At what pressure does ZrO2 (P4_2/nmc) attain a lattice parameter c of 5.133 Å, to within 0.005 Å? Calculations with r2SCAN in VASP 6.6.1 are used to answer this. Calculations are available only at the following settings: 0, 2.5, 5 and 7.5 GPa.

The search begins at 0 GPa, where the result is 5.226 Å. So far the value is too high. It is known that pressure usually shortens the lattice parameters. The search therefore moves to 2.5 GPa, and the result is 5.192 Å. A linear estimate from the last two runs places the target near 6.8 GPa. The closest setting available is 7.5 GPa, which yields 5.133 Å. The result lies within the tolerance, so the search is concluded.